This search went through 9 single layers to find one with an ionisation energy of 6.338 eV, within 0.070 eV, with the ionisation energy obtained for each candidate in turn from HSE06 calculations in VASP. Before these calculations, the structures were relaxed with r2SCAN.

The table below gives the band gap for each candidate, taken from calculations made earlier.

```
candidate	band gap (eV)
HfSn2Se6	1.03
ZrHf2TiS8	1.66
GeSnSe4	0.90
NiBr2	3.35
CrAsS4	1.65
BSb	0.60
TiS3	1.12
W2Te3S	1.48
ThTe3	1.43
```

Among single layers, earlier results indicated that the ionisation energy was mostly higher where the band gap was larger. The search was guided by this.

The search began with CrAsS4. Its ionisation energy was calculated as 6.808 eV. That was too high, so a crystal with a smaller band gap came next: HfSn2Se6, whose band gap was 1.03 eV. It gave 6.454 eV. Drawing a straight line through the last two results gave a band gap of about 0.83 eV for the target. We chose GeSnSe4, whose band gap of 0.90 eV was nearest among those left, and obtained 6.341 eV. With 6.341 eV, GeSnSe4 met the target, and the search ended after three runs.